Screening films that contain beryllium by minimum direct gap

This search goes through 12 films that contain beryllium looking for a minimum direct gap of 1.710 eV within 0.200 eV. The minimum direct gap of each candidate comes from a separate PBEsol calculation in VASP.

The table below lists the mean nearest-neighbour distance of each candidate, taken from earlier calculations.

```
candidate	crystal structure	film	mean nearest-neighbour distance (Å)
Be3Te2O(110)	–	12 Å, O at the surface	2.07
BeO(11-20)	wurtzite	8.1 Å	1.59
Mg2ZnBeO4(110)	–	8 Å, Be at the surface	1.94
Mg4Be2Ge3(111)	–	11 Å, Be at the surface	2.68
LiBeBO3(010)	P-1	4.0 Å	1.49
Mg2BeSi3N6(110)	–	10 Å, Be at the surface	1.76
ZnBeCdSe3(11-20)	P3m1	4.0 Å	2.29
BeSe(110)	zinc blende	5.4 Å	2.17
Be3Te2S(110)	–	12 Å, S at the surface	2.26
NaBeAs(11-20)	P6_3/mmc	7.6 Å	2.36
BeSiAs2(110)	I-42d	3.8 Å	2.23
MgBeHgS3(11-20)	P3m1	5.8 Å	2.23
```

In earlier results for films that contain beryllium, the minimum direct gap was mostly smaller where the mean nearest-neighbour distance was larger. We use that to pick the next candidate.

Our first calculation is for ZnBeCdSe3(11-20), with a result of 2.516 eV. We need to come down, so we try NaBeAs(11-20), whose mean nearest-neighbour distance of 2.36 Å is larger. The calculation gives 1.599 eV. The result lies within the tolerance, which makes this crystal the answer.